### Crystals of space group P6_3mc with a chosen elastic constant C13

The aim is to find, among 14 crystals of space group P6_3mc, a crystal whose elastic constant C13 is 45.5 GPa, to within 1.0 GPa. Candidates are calculated one after the other using Stillinger-Weber in LAMMPS 22 Jul 2025. The mean nearest-neighbour distance of each candidate comes from earlier calculations and is collected in the following table.

```
candidate,mean nearest-neighbour distance (Å)
Zn2HgS3,2.366
ZnSe,2.455
Zn2CdTe3,2.663
HgCdTe2,2.800
Zn2CdS3,2.364
HgS,2.536
Zn2HgTe3,2.662
Hg2SeS,2.561
ZnHgS2,2.388
HgZnTe2,2.678
Zn3HgTe4,2.662
ZnS,2.340
Zn3Te2Se,2.547
CdS,2.526
```

As a guide, earlier results show that crystals of space group P6_3mc with a larger mean nearest-neighbour distance mostly have a lower elastic constant C13.

First up is ZnHgS2, with a result of 64.0 GPa. To bring the value down, a crystal with a larger mean nearest-neighbour distance is needed. Hg2SeS, with a mean nearest-neighbour distance of 2.561 Å, gives 42.1 GPa. The last two results, joined by a straight line, suggest a mean nearest-neighbour distance of about 2.534 Å. Next is therefore HgS, at 2.536 Å, the nearest remaining candidate, giving 49.0 GPa. Too high. Moving to a larger mean nearest-neighbour distance, the next choice is Zn3Te2Se (2.547 Å), which yields 45.3 GPa. The answer is Zn3Te2Se, at 45.3 GPa. It took four runs to get there.